# ZnSiO3 (R32): finding the right biaxial strain in the (0001) plane for a target minimum direct gap

At which biaxial strain in the (0001) plane does the minimum direct gap of ZnSiO3 (R32) come to 3.47 eV, give or take 0.02 eV? We answer this with PBE runs in GPAW. The available settings are limited to -1, 0, +1 and +2 %, and the answer must be sought among these.

The first run, at 0 %, gives 3.39 eV. That is too low, and one run doesn't show which way to go, so we tried +2 % next. It gives 3.11 eV. The linear estimate says about -0.6 %. We ran the nearest available setting, -1 %, and got 3.48 eV. That matches 3.47 eV within the tolerance. Search finished.